### Finding the biaxial strain in the (001) plane that gives HfCdAs2O8 (I-4m2) a target density

For HfCdAs2O8 (I-4m2), we search for the biaxial strain in the (001) plane that gives a density of 6.41 g/cm³ within 0.01 g/cm³, using CHGNet 0.3.0 in the chgnet package. A run is possible at -2.4, -1.6, -0.8 and 0 %, and at no setting in between or beyond.

Starting at 0 %, the calculation gives 6.25 g/cm³. So far the result is too low. Because stretching a crystal usually lowers its density, the next run uses -1.6 % and obtains 6.37 g/cm³. A linear estimate from the last two runs puts the target near -2.13 %. We run at -2.4 %, the closest setting available, and obtain 6.43 g/cm³. No setting meets the target. The results at -2.4 % and -1.6 %, two neighbouring settings, bracket 6.41 g/cm³, but neither lies within the tolerance. The closest is -2.4 %, with 6.43 g/cm³, and a straight line between the two results reaches the target at about -2.13 %.